The goal is a density of 5.718 g/cm³ for GeC (R-3m), within 0.010 g/cm³. We look for the strain along [0001] under uniaxial stress that gives it. The runs use PBEsol in VASP 6.6.1. Nothing between the listed points is computed. The available settings are -1.2, 0, +1.2 and +2.4 %.

We start at 0 %. The result is 5.740 g/cm³.
The value came out too high. What we know is that stretching a crystal usually lowers its density. So +1.2 % is the sensible next step. It gives 5.682 g/cm³.
The target 5.718 g/cm³ is between two neighbouring settings, 0 % and +1.2 %. Each result is outside the tolerance. The closer of the two is 0 %, which gives 5.740 g/cm³. If we connect the two results with a straight line, it reaches the target at about +0.5 %.